In this exercise, the band gap of 12 crystals that contain indium is calculated one at a time with PBE0@PBE in GPAW 26.7.0 until one comes within 0.040 eV of 1.395 eV. The crystal structures were relaxed beforehand with r2SCAN+D3(BJ), a different method from the one used for these values.

Each candidate's mean atomic mass is given below. It does not need to be calculated:

\begin{tabular}{lrr}
\hline
candidate & structure & mean atomic mass (u) \\
\hline
InSe & P-6m2 & 97 \\
InSe & C2/m & 97 \\
Ga2InTeSe2 & Cm & 90 \\
GaIn5Te3Se3 & Cm & 105 \\
In2Te5 & Cmc2\_1 & 124 \\
GaInSe2 & P3m1 & 86 \\
Ga2In2TeSe3 & P3m1 & 92 \\
GaIn3Se4 & P3m1 & 91 \\
Ga2In6Te3Se5 & Pm & 100 \\
In2TeSe & P3m1 & 109 \\
GaInS2 & P6\_3mc & 62 \\
Ga4In2SeS5 & Cm & 62 \\
\hline
\end{tabular}

Among crystals that contain indium, earlier results show that a higher mean atomic mass mostly goes with a smaller band gap. We use this to choose the next candidate.

Starting with GaInSe2, the result is 1.812 eV. Since the result is too high, we pick a crystal with a higher mean atomic mass, namely GaIn5Te3Se3 (105 u), and get 1.623 eV. That is too high, so the next candidate should have a higher mean atomic mass: In2TeSe, with 109 u. It gives 1.368 eV. Since the result lies within the tolerance, the search is over and this crystal is the one sought.